At what share of Te replaced by S does the mean nearest-neighbour distance of SnPb4Te4Se (Imm2) reach 2.969 Å, within 0.003 Å? Calculations with PBE in GPAW answer this. Only 0, 25, 50, 75 and 100 % are open to calculation.

The first run, at 25 %, gives 3.088 Å. The result lies above the target. Which way to move is not yet clear, so a second run follows at 75 %. It gives 2.968 Å. The target is 2.969 Å, and this result lies within the tolerance. We stop here.